This section searches 16 crystals that contain nitrogen for one with a minimum direct gap of 5.3 eV to within 0.2 eV, calculating the minimum direct gap of each candidate in turn with HSE06@PBE in GPAW. The crystal structures were relaxed beforehand with PBEsol. Candidates and their known mean atomic mass:

| candidate | mean atomic mass (u) |
|---|---|
| Ge2SnN4 (Imma) | 46 |
| KCSN (Pbcm) | 24 |
| NaN3 (C2/m) | 16 |
| SiPb2N4 (I-42d) | 71 |
| B3PN2 (I-4m2) | 15 |
| Zr3N2O3 (Cmc2_1) | 44 |
| Y2GaAsN4 (Pm) | 47 |
| Sr3GaN3 (P6_3/m) | 54 |
| B5P4N (Cm) | 19 |
| Mg4ZrSi2SnN8 (P1) | 30 |
| BaSiN2 (Cmce) | 48 |
| AlB3N4 (P3m1) | 14 |
| Ca3BiN (Pm-3m) | 69 |
| BaSi6N8 (Imm2) | 28 |
| Ge3Sn3N8 (P-6) | 49 |
| YAl7N8 (Cmmm) | 24 |

Earlier results for crystals that contain nitrogen show that those with a higher mean atomic mass mostly have a smaller minimum direct gap. This guides the choice of candidates.

Starting with Y2GaAsN4 gives 1.3 eV.

The value is below the target. The next candidate, AlB3N4, has a lower mean atomic mass (14 u) and gives 6.5 eV.

Above target, so the next choice is BaSi6N8, with a higher mean atomic mass of 28 u. It yields 5.0 eV.

This is too low, so a crystal with a lower mean atomic mass is next: KCSN, with a mean atomic mass of 24 u. It gives 5.2 eV.

This is within the tolerance of the target, so this crystal is the one sought.